The question is at which pressure the band gap of Mg5PbSe3S3 (Cm) reaches 2.461 eV, within 0.030 eV. We answer it with r2SCAN calculations in VASP. Only the settings 0, 2, 4 and 8 GPa can be used here, so any value in between has to be judged from these runs.

A first calculation at 0 GPa returns 2.567 eV.

Starting from an extreme setting, the first result was too high. Settings on that side are exhausted by definition, so we move inward to 4 GPa. The result there is 2.441 eV.

This is acceptably close to the target of 2.461 eV, so the search is complete.